I am looking for a crystal among 8 crystals that contain tellurium whose maximum atomic spin moment is 5.48 μB, give or take 0.20 μB. Each candidate is calculated separately with LDA in the unnamed plane-wave code.

The table below lists the mean nearest-neighbour distance of each candidate from earlier calculations.

| candidate | structure | mean nearest-neighbour distance (Å) |
|---|---|---|
| CsTiTeSe | Pmm2 | 2.716 |
| Cr2Te3 | R-3 | 2.648 |
| VTe2 | CdI2 type | 2.640 |
| ZnFeTe2 | R3m | 2.525 |
| MnTe | rock salt | 2.738 |
| Sm2Te3 | Pnma | 3.099 |
| MnZnTe2 | R3m | 2.615 |
| Re2TeSe2S | P3m1 | 2.482 |

I picked the candidate using earlier results for crystals that contain tellurium, where the maximum atomic spin moment is mostly larger when the mean nearest-neighbour distance is larger. The first calculation, for MnZnTe2, gives a maximum atomic spin moment of 4.03 μB. That is too low, so the next candidate should have a larger mean nearest-neighbour distance. I chose MnTe, whose mean nearest-neighbour distance is 2.738 Å. It gives 3.66 μB. With MnTe the result moved away from the target. So mean nearest-neighbour distance alone does not settle it, and I continue. Since the result is below the target, I picked a crystal with a larger mean nearest-neighbour distance: Sm2Te3, at 3.099 Å. It gives 5.47 μB. That is within tolerance of the target, so this is the crystal the search was for.